The question is which of 11 films that contain bromine has an ionisation energy of 5.7 eV, within 0.1 eV. The ionisation energy was calculated for one candidate at a time, with HSE06@PBE in GPAW 26.7.0. Before these calculations, the structures were relaxed with a different method, r2SCAN.

The band gap of each candidate is known from earlier calculations and is listed below.

```json
[
  {"candidate": "CdBiS2Br(100)", "crystal structure": "C2/m", "film": "13.3 Å", "band gap (eV)": 1.76},
  {"candidate": "CsAuBr3(100)", "crystal structure": "I4/mmm", "film": "7.6 Å", "band gap (eV)": 2.22},
  {"candidate": "KBrO3(11-20)", "crystal structure": "R3m", "film": "8.9 Å", "band gap (eV)": 5.67},
  {"candidate": "MgInBr3(001)", "crystal structure": "Pnma", "film": "22.7 Å", "band gap (eV)": 2.64},
  {"candidate": "CsGeBr2Cl(010)", "crystal structure": "Cm", "film": "4.0 Å", "band gap (eV)": 4.34},
  {"candidate": "Cs3BrCl2(11-20)", "crystal structure": "P-3m1", "film": "9.9 Å", "band gap (eV)": 5.00},
  {"candidate": "Cs2SeBr6(111)", "crystal structure": "Fm-3m", "film": "12.3 Å", "band gap (eV)": 2.87},
  {"candidate": "CaBrCl(110)", "crystal structure": "P2/m", "film": "14.2 Å", "band gap (eV)": 5.89},
  {"candidate": "K2PtBr6(111)", "crystal structure": "Fm-3m", "film": "18.3 Å", "band gap (eV)": 2.23},
  {"candidate": "Cs2SnBr6(111)", "crystal structure": "Fm-3m", "film": "18.7 Å", "band gap (eV)": 2.61},
  {"candidate": "NaBrO3(001)", "crystal structure": "P2_13", "film": "13.3 Å", "band gap (eV)": 6.20}
]
```

Among films that contain bromine, a larger band gap has generally gone together with a higher ionisation energy in earlier results. The selection here is guided accordingly.

Starting with MgInBr3(001), the result is 6.1 eV. Since the result is above the target, I chose a crystal with a smaller band gap, namely CdBiS2Br(100) (1.76 eV), which gave 5.7 eV. With this result, the crystal sought has been found, after two runs.